The target is a minimum direct gap of 1.60 eV for KLaSn2O6 (P4/mmm), with a tolerance of 0.03 eV. We vary the pressure and compute each setting with WC in SIESTA. We restrict the calculations to the settings 0, 2.5, 5, 7.5 and 10 GPa, since the setup admits no others.

Starting at 0 GPa, we find 1.40 eV. The value from the first run is too low. That run used an extreme setting, so the search moves to the one side left open and tries 2.5 GPa. The result is 1.58 eV. With this result inside the tolerance around the target of 1.60 eV, the search concludes after two runs.